For AlNi (CsCl type), the biaxial strain in the (001) plane is sought at which the maximum zone-centre phonon frequency without LO shift equals 275 cm⁻¹ within a tolerance of 1 cm⁻¹. The calculations use MACE-MPA-0 in MACE. At settings other than -1.5, -0.75, 0, +0.75 and +1.5 %, no runs could be done.

The search begins at −1.5 %, where the result is 282 cm⁻¹. At the outermost setting the first result exceeds the target. The remaining candidates all lie on one side of it, so −0.75 % follows, with the result 279 cm⁻¹. Drawing a straight line through the two most recent results gives an estimate of about +0.25 %. At the nearest available setting, 0 %, the value is 275 cm⁻¹. This lies within the tolerance, and the search ends after three runs.